## Which of the point defects in crystals that contain tellurium has the wanted defect formation energy

This record follows a search through 10 point defects in crystals that contain tellurium for a defect formation energy of 1.384 eV, within 0.100 eV. Each candidate is calculated in turn with PBE, using GPAW 26.7.0. For each candidate, the maximum shift of a host atom from earlier calculations is as follows.

```
candidate     crystal structure                                                              defect  max. shift of a host atom (Å)
Al2In2Te3Se3                  –  Te-on-Se antisite (next to 1 Al and 2 In), sheet, cell of 20 atoms                          0.181
Mn6TeSe5                    R32                          Se vacancy (site 2 of 2), cell of 23 atoms                          0.235
Ge5Te4S                      Cm                          Te vacancy (site 4 of 4), cell of 29 atoms                          0.826
Ge2TeS                       Cm                                    H interstitial, cell of 37 atoms                          0.451
Cd2TeSe                   P-4m2                                 Te-on-Se antisite, cell of 32 atoms                          0.132
HfTeS                         –                                  S vacancy, sheet, cell of 35 atoms                          0.457
FeTeSe                   Pmn2_1                                        Fe vacancy, cell of 23 atoms                          0.133
MoTe2                         –                                 Te vacancy, sheet, cell of 35 atoms                          0.164
SnBiSbTe4                     –                          Bi-on-Sb antisite, sheet, cell of 28 atoms                          0.088
SnSb2Te4                      –                                 Sn vacancy, sheet, cell of 27 atoms                          0.380
```

Earlier results for point defects in crystals that contain tellurium show that those with a larger maximum shift of a host atom mostly have a higher defect formation energy. This guides the choice of the next candidate.

The first candidate is the Te-on-Se antisite in Al2In2Te3Se3, whose defect formation energy comes out at 0.603 eV. Since the value falls short of the target, the Sn vacancy in SnSb2Te4 was taken next because of its larger maximum shift of a host atom of 0.380 Å. The result is 1.347 eV. The search therefore ends with this crystal.